# Which share of F replaced by H gives KF (rock salt) the wanted mean nearest-neighbour distance

I looked for the share of F replaced by H that gives KF (rock salt) a mean nearest-neighbour distance of 2.7501 Å, allowing 0.0070 Å either way. The calculations use PBEsol in VASP. The available runs cover 0, 25, 50, 75 and 100 % and nothing in between.

Starting at 100 %, I obtain 2.8020 Å.

My first run used a setting at one end of the available range, and the value came out too high. That left only the settings on one side. I ran 50 % next, and it gave 2.7046 Å.

Drawing a straight line through the last two results puts the target at about 73 %. At 75 %, the nearest setting I can use, the result is 2.7494 Å.

That is close enough, so no further runs were needed.